At which biaxial strain in the (001) plane does TiN (rock salt) reach a density of 5.77 g/cm³, within 0.01 g/cm³? We answer this with GFN1-xTB calculations in tblite 0.8.0. The available settings are -4.5, -3, -1.5 and 0 %, and runs are limited to these.

We start at -4.5 % and obtain 5.84 g/cm³. It is known that stretching a crystal usually lowers its density. As the current value is too high, the search moves to -3 % and obtains 5.77 g/cm³. This lies within the tolerance of the target, so the search ends after two runs.